The density of Al3Pt2 (P-3m1) as a function of pressure

Using r2SCAN in VASP, we search for the pressure that gives Al3Pt2 (P-3m1) a density of 10.426 g/cm³, within a tolerance of 0.040 g/cm³. In this set of calculations, runs are possible at 0, 4, 8, 12 and 16 GPa and nowhere in between.

We start at 8 GPa and get 10.256 g/cm³. We are too low at the moment. Recall that pressure raises the density. Following that, we try 16 GPa next, which gives 10.633 g/cm³.

A linear estimate from the last two points puts the target near 11.6 GPa, so we run at 12 GPa, the closest setting, and get 10.450 g/cm³. That meets the target, so we stop after three runs.